This search asks at which biaxial strain in its plane Ge2PBr (single layer) reaches a film height of 8.557 Å, within 0.010 Å. UPET with PET-OMAD-S supplies the values. The available runs use -2, -1, 0, +1 and +2 %, and nothing lies in between.

We start at 0 % and obtain 8.446 Å.
We need a second point, because the value is too low and one run does not show the way. At +2 % we get 8.337 Å.
From a straight line through the last two points, the target lies at about −2.0 %. The nearest setting, −2 %, gives 8.555 Å.
This lies within the tolerance, so the search stops after three runs.

The table lists each of these runs in turn, from first to last.

```
strain (%)  height (Å)
0                8.446
2                8.337
−2               8.555
```